In this example we want to find the pressure at which the lattice parameter c of WMoO6 (I4/mmm) comes to 14.969 Å, within 0.007 Å. We answer this with calculations using LDA in SIESTA. Only 0, 2.5, 5 and 7.5 GPa are available as settings for the runs, and any answer must be chosen from among them.

We begin with a first run at 0 GPa, which gives 15.110 Å. Since the result so far is too high and since pressure usually shortens the lattice parameters, the sensible next step is 2.5 GPa. Running it gives 15.061 Å. A straight line through the last two runs reaches the target at about 7.2 GPa. The nearest setting available is 7.5 GPa, and it gives 14.969 Å. This is close enough to 14.969 Å to count as a match, so no further runs are needed. In total we made three runs.

The table below lists every run described above, in the order in which we carried them out.

```
pressure (GPa)	c (Å)
0	15.110
2.5	15.061
7.5	14.969
```